This search aimed to find the biaxial strain in the (001) plane that brings the mean nearest-neighbour distance of Bi2SeO2 (I4/mmm) to 2.512 Å, within 0.001 Å. All runs used PBEsol in VASP. Calculations could be set up at 0, +0.75, +1.5 and +2.25 % and at no other settings.

The search began at +1.5 %. The result was 2.519 Å. Because stretching a crystal usually moves its atoms apart and the last result was too high, the next setting followed directly: 0 %. Its run gave 2.504 Å. Following a straight line through the last two points, the target should be reached near +0.80 %. We used +0.75 %, the nearest available setting, and obtained 2.512 Å. This was within the tolerance, so the search ended after three runs.